Finding the pressure for a target volume per atom in Pd (fcc)

The task is to find the pressure that gives Pd (fcc) a volume per atom of 15.429 Å³. The result may differ from the target by 0.030 Å³. Each run uses GFN1-xTB in tblite 0.8.0. Calculations are available only at 0, 1.5, 3, 4.5 and 6 GPa.

The first setting tried is 6 GPa. The calculation gives 15.242 Å³.

The current value is too low. From physics, pressure lowers the volume per atom. The search therefore moves to 4.5 GPa. This run gives 15.374 Å³.

The last step moved toward the target but fell short. So the next setting is 3 GPa, further along. The result is 15.514 Å³.

Between 3 GPa and 4.5 GPa the result passes the target of 15.429 Å³. Neither of these neighbouring settings lands within the tolerance. There is no further setting between them. The closest is 4.5 GPa, giving 15.374 Å³. Linear interpolation places the target at about 3.9 GPa.